Maximum zone-centre vibration frequency of Ga4As3P (P-43m) as a function of share of As replaced by Sb

For Ga4As3P (P-43m), the share of As replaced by Sb is sought at which the maximum zone-centre vibration frequency equals 334.48 cm⁻¹, within 2.00 cm⁻¹. Calculations with LDA, carried out in CP2K, provide the answer. Calculations can be performed only at the following settings: 0, 33.3, 66.7 and 100 %.

Starting at 66.7 %, one obtains 324.95 cm⁻¹.

This is too low. Since a single run does not show in which direction to proceed, a second run is made at 100 %. It gives 316.80 cm⁻¹.

According to a straight line through the last two points, the target lies at about 28 %. Of the available settings, 33.3 % is nearest. It yields 334.21 cm⁻¹.

This value lies within the tolerance, so no further runs are needed.